**Selecting a crystal by minimum direct gap from a set of crystals of two elements**

In this exercise we search among 13 crystals of two elements for one whose minimum direct gap is 4.47 eV within 0.20 eV. Each candidate is calculated in turn with HSE06 in VASP 6.6.1. The crystal structures used here had been relaxed beforehand with another method, PBE.

Each candidate is listed below together with its mean atomic mass, which is known beforehand.

<table>
<tr><th>candidate</th><th>structure</th><th>mean atomic mass (u)</th></tr>
<tr><td>Y2O3</td><td>R-3c</td><td>45</td></tr>
<tr><td>GeTe</td><td>R3m</td><td>100</td></tr>
<tr><td>BiSb</td><td>R3m</td><td>165</td></tr>
<tr><td>NiF2</td><td>rutile</td><td>32</td></tr>
<tr><td>SiGe</td><td>Pmm2</td><td>50</td></tr>
<tr><td>NaS</td><td>P6_3/mmc</td><td>28</td></tr>
<tr><td>YN</td><td>zinc blende</td><td>51</td></tr>
<tr><td>AlSb</td><td>zinc blende</td><td>74</td></tr>
<tr><td>OsS2</td><td>Pa-3</td><td>85</td></tr>
<tr><td>MgO</td><td>Pm-3n</td><td>20</td></tr>
<tr><td>CrSi2</td><td>P6_422</td><td>36</td></tr>
<tr><td>ZnS</td><td>P6_3mc</td><td>49</td></tr>
<tr><td>Na3P</td><td>P6_3/mmc</td><td>25</td></tr>
</table>

For crystals of two elements, earlier results indicate that mean atomic mass and minimum direct gap mostly run against each other. A higher mean atomic mass tends to mean a smaller value of minimum direct gap, and we let this steer the search.

We start with SiGe, for which the calculation gives 1.28 eV.

Since the result is too low, we choose Na3P, whose mean atomic mass of 25 u is lower. The calculation gives 1.04 eV.

The result for Na3P moved away from the target, against the rule of thumb, so the mean atomic mass is not all that counts. We continue the search. We are below the target and therefore move to a lower mean atomic mass. For MgO, at 20 u, we find 4.44 eV.

We have therefore found the crystal we were looking for, after three runs in total.